To find a crystal with a transverse speed of sound of 3.667 km/s, within 0.070 km/s, among 13 crystals that contain aluminium, the candidates are calculated successively with PET-OMat-S in UPET 0.3.1. The mean atomic mass of each candidate, already known, is listed in the following table.

```
candidate      structure  mean atomic mass (u)
Al6CoCu2           P-3m1                    39
Al5InP6             P3m1                    36
Al4CuPt3              R3                    95
AlPd7              Fm-3m                    96
Al2In3BN6           P31m                    41
Ti2Al5Ag            Amm2                    42
AlIn2B2Sb5        C222_1                    89
AlFeCo2           P4/mmm                    50
AlCuTe2            I-42d                    86
Al3AsPN             P3m1                    33
TiTaAlMo           F-43m                    88
Al4SbAs3            P3m1                    57
MgMn6AlGa2As3      P-6m2                    57
```

The choice is guided by a trend in earlier results for crystals that contain aluminium: those with a higher mean atomic mass mostly show a lower transverse speed of sound. For Al2In3BN6, the first candidate, the calculation yields 3.776 km/s. To lower the result, the search moves to a higher mean atomic mass, selecting Ti2Al5Ag (42 u). The value obtained is 3.772 km/s. This result is too high, so a crystal with a higher mean atomic mass is taken next: AlFeCo2, with a mean atomic mass of 50 u. It gives 3.705 km/s. This crystal is therefore the one sought, and the search ends.